**Hunting for a particular maximum zone-centre phonon frequency without LO shift among crystals of space group P3m1**

Among 12 crystals of space group P3m1, is there one whose maximum zone-centre phonon frequency without LO shift comes to 640 cm⁻¹, within 30 cm⁻¹? The maximum zone-centre phonon frequency without LO shift of each candidate is worked out in turn, using PET-OMat-S in UPET 0.3.1.

For each candidate, the mean nearest-neighbour distance has already been calculated. Those values are as follows.

```
candidate    mean nearest-neighbour distance (Å)
Al3CoRh4                                  2.5382
Si7Ge5                                    2.4024
Al4GaP7N12                                1.7822
CuSbSe2                                   2.5162
TiCo8Mo3                                  2.4457
MnCo6Ni5                                  2.4590
Al4Sb3As                                  2.6147
Cd2SeS                                    2.6019
AlGaAsN                                   2.1120
MnMoH                                     1.9259
Ti3Pt3SiGe2                               2.5606
Co2Pt2SiGe                                2.3837
```

The choice is guided by what earlier results show for crystals of space group P3m1: those with a larger mean nearest-neighbour distance mostly have a lower maximum zone-centre phonon frequency without LO shift.

For Cd2SeS, the first crystal calculated, the maximum zone-centre phonon frequency without LO shift is 247 cm⁻¹.

That is too low, so the next candidate should have a smaller mean nearest-neighbour distance: AlGaAsN, with 2.1120 Å. It gives 640 cm⁻¹.

With that result, the search has found its crystal, after two runs.